Task: find the biaxial strain in the (001) plane at which the volume per atom of Si (diamond) reaches 20.512 Å³, within 0.050 Å³. Each trial is a PBEsol calculation in GPAW. Keep in mind that calculations are possible at 0, +1, +2 and +3 % only.

We start at 0 % and obtain 20.128 Å³. So far the result is too low, and it is known that stretching a crystal usually gives it more volume. The search therefore continues with +2 % and obtains 20.604 Å³. Since the results at 0 % and +2 % lie on either side of the target, +1 % is tried next and gives 20.368 Å³. In the end, neither +1 % nor +2 % gives a result within the tolerance, although 20.512 Å³ lies between their results and the two settings are neighbours. The closer one is +2 %, at 20.604 Å³. A straight line through both results hits the target near +1.6 %.